## Finding the right strain along [111] under uniaxial stress for a target volume per atom of Ni3Si (Cu3Au type)

At what strain along [111] under uniaxial stress is the volume per atom of Ni3Si (Cu3Au type) equal to 10.447 Å³, within 0.008 Å³? We settle this with PBEsol calculations in the unnamed plane-wave code. In this set of calculations, runs are possible at -1.6, -0.8, 0, +0.8 and +1.6 % and nowhere in between.

Starting at 0 %, we obtain 10.365 Å³. The current value is too low. From physics, stretching a crystal usually gives it more volume, so the search moves on to +0.8 %. The result is 10.408 Å³. From a linear estimate, the target should lie near +1.53 %. The closest setting available is +1.6 %, giving 10.453 Å³. That is within the tolerance, so the search ends here after three runs.

The table below lists all the runs described above, in the order they were made.

```
strain (%)  volume per atom (Å³)
0                         10.365
0.8                       10.408
1.6                       10.453
```